Which of 11 crystals that contain tin has a formation energy of -1.46 eV/atom, within 0.09 eV/atom? The formation energy is calculated for one candidate at a time. The calculations use SevenNet-l3i5 in SevenNet.

The volume per atom of every candidate is known from earlier calculations. Here they are.

```
candidate,volume per atom (Å³)
ZnNiSn2 (P-3m1),19.97
ZrSi2SnO8 (I-4m2),11.18
Ag7AuSn (Imm2),18.71
MgCdSn2O6 (R3),12.60
TiGe2SnO6 (P4/mmm),12.38
Ti4AlMo2Sn (R-3m),16.34
ZnSnO3 (R32),11.92
AuSn (NiAs type),23.88
AuHgSn8 (C222),27.57
Ni2PdSn (Heusler),14.17
Al4CuSnO8 (C2/m),10.56
```

Earlier results for crystals that contain tin show a trend. Those with a larger volume per atom mostly have a higher formation energy. This guides the choice. The search begins with Ni2PdSn. The formation energy is -0.23 eV/atom. The value is too high. The next crystal, Al4CuSnO8, has a smaller volume per atom: 10.56 Å³. It gives -2.16 eV/atom. A straight line through the last two results puts the target at a volume per atom of about 11.87 Å³. Among the crystals left, ZnSnO3 comes nearest, at 11.92 Å³. It gives -1.50 eV/atom. The search ends here. This crystal is the one sought.